# Searching crystals that contain selenium for a wanted effective electron mass

Among 9 crystals that contain selenium, which one has an effective electron mass close to 0.171 mₑ? We accept anything within 0.030 mₑ. Each run is a PBE calculation in VASP 6.6.1. Earlier calculations already give the minimum direct gap for each candidate. The table shows them.

```
candidate            minimum direct gap (eV)
Cd3Pb3Te4Se2 (P3m1)                    0.597
Cd8Te3Se2S3 (Pm)                       0.381
BiSbTe2Se (Cm)                         0.369
VTl3Se4 (I-43m)                        1.615
Zn2Cd4Se3S3 (P3m1)                     0.595
ScInSe3 (Cm)                           0.556
NaAsSeS (R3m)                          1.567
Zn3TeSeS (Cm)                          0.972
Tl6SeO6 (R-3)                          1.582
```

Earlier results for crystals that contain selenium show a trend. Those with a larger minimum direct gap mostly have a larger effective electron mass. We use this to guide the choice.

Take Zn2Cd4Se3S3 first. It gives 0.093 mₑ. The value is below the target. Next comes a crystal with a larger minimum direct gap: Zn3TeSeS, at 0.972 eV. Its result is 0.104 mₑ. Too low. We move to NaAsSeS, whose minimum direct gap is larger at 1.567 eV. That gives 0.178 mₑ. That is close enough to the target. This crystal is the one, and it took three runs to find.